### Locating the pressure at which BaNaNbBiO6 (F-43m) attains a given lattice parameter a

A series of r2SCAN calculations in VASP was undertaken to establish the pressure at which the lattice parameter a of BaNaNbBiO6 (F-43m) lies within 0.0100 Å of 8.1699 Å. Calculations can be carried out only at the following settings: 0, 4, 8, 12 and 16 GPa.

The initial run was made at 8 GPa and produced 8.2317 Å. The value obtained so far is too high. Since pressure usually shortens the lattice parameters, the next run was made at 16 GPa, which gives 8.1208 Å. A straight line through the last two runs reaches the target at about 12.5 GPa. The nearest available setting is 12 GPa, which gave 8.1736 Å. The result is within the tolerance, so no further runs are required.